Finding the biaxial strain in the (0001) plane that gives MgZnSe2 (P3m1) a chosen strain normal to the plane

We want the strain normal to the plane of MgZnSe2 (P3m1) at -1.3 %, within 0.1 %. Calculations with PET-OMAD-S+D3(BJ) in UPET 0.3.1 tell us which biaxial strain in the (0001) plane achieves this. We restrict the search to -1.6, -0.8, +0.8 and +1.6 %, since these are the only settings at which a run is possible.

We start with -0.8 % and obtain 0.6 %.
So far the result is too high. We know that a crystal that is stretched in a plane usually gets thinner across it. This points us to +0.8 %, and the run there gives -0.6 %.
A straight line through the last two runs reaches the target at about +1.73 %. The nearest available setting is +1.6 %, which gives -1.3 %.
This result meets the target within the tolerance, and the search ends.